Target: a uniaxial stress of −1.030 GPa for SiGe (Ama2), within 0.200 GPa. Calculations with Tersoff in LAMMPS search over strain along [010] under uniaxial stress. Only the settings -2, -1, +1 and +2 % are available for runs.

The search starts at +1 % and gets 1.062 GPa. So far the result is too high, and more stretching needs more tensile stress. The search therefore moves to −1 %: −1.048 GPa. The result lies within tolerance, and the search is complete after two runs. Between runs, interpolation places exactly −1.030 GPa near −0.98 %.